### Finding the strain along [001] under uniaxial stress that gives MgAu (CsCl type) the wanted volume per atom

For MgAu (CsCl type), the volume per atom should come to 18.040 Å³, within 0.007 Å³, and the task is to find the strain along [001] under uniaxial stress that does this. Calculations are made with PET-OMat-S in UPET. Runs are possible only at the following settings: 0, +1.2, +2.4 and +3.6 %.

First run: at +2.4 %, the value is 18.131 Å³.

So far the result is too high. It is known that stretching a crystal usually gives it more volume. That points to +1.2 % as the next setting, and it gives 18.088 Å³.

A straight line through the last two runs reaches the target at about -0.1 %. The nearest available setting is 0 %, which gives 18.043 Å³.

The result is within the tolerance, so no further runs are needed. The search took three runs in total.